We search 9 crystals that contain titanium for one whose density equals 4.30 g/cm³ within 0.08 g/cm³. Each candidate requires a calculation with PET-OMAD-S+D3(BJ), carried out in UPET 0.3.1. The candidates and their known mean atomic mass are as follows.

| candidate | mean atomic mass (u) |
|---|---|
| Ti3GeO8 (Immm) | 28.69 |
| BaTiO3 (R3m) | 46.64 |
| Ba2ZrTiO6 (P4/mmm) | 50.97 |
| La3Ti2N3O4 (I-4m2) | 51.54 |
| TiGeO4 (I-4m2) | 30.75 |
| BaCaTi2O6 (Fm-3m) | 36.91 |
| KLaTi2O6 (P4/mmm) | 36.97 |
| Sr2TiSnO6 (P4/mmm) | 43.78 |
| TiSiC2 (R3m) | 24.99 |

Among crystals that contain titanium, a higher mean atomic mass has mostly been found together with a higher density in earlier results. The search makes use of this. The first candidate is KLaTi2O6, and its density comes out as 5.30 g/cm³. The value is above the target, which points to a lower mean atomic mass. Accordingly, Ti3GeO8 (mean atomic mass 28.69 u) is calculated and gives 4.78 g/cm³. Too high. We move to a lower mean atomic mass and take TiSiC2, whose mean atomic mass is 24.99 u. The result is 3.64 g/cm³. The rule guiding the search and the values computed so far both point to a mean atomic mass from 24.99 u to 28.69 u. Every candidate not yet tried lies outside this interval. The search therefore ends after three runs, with Ti3GeO8 closest at 4.78 g/cm³.